You vary the biaxial strain in the (001) plane for CaF2 (fluorite) until its mean nearest-neighbour distance comes to 2.3975 Å within 0.0009 Å. The calculations run in CP2K with PBE. You can run the calculation only at -1.5, -1, -0.5 and 0 %.

You start at -1 % and obtain 2.3856 Å.

So far the result is too low. We know that stretching a crystal usually moves its atoms apart. This tells us which side to search, and the next run uses 0 %, which gives 2.3973 Å.

That meets the target within the tolerance. The search ends here, after two runs.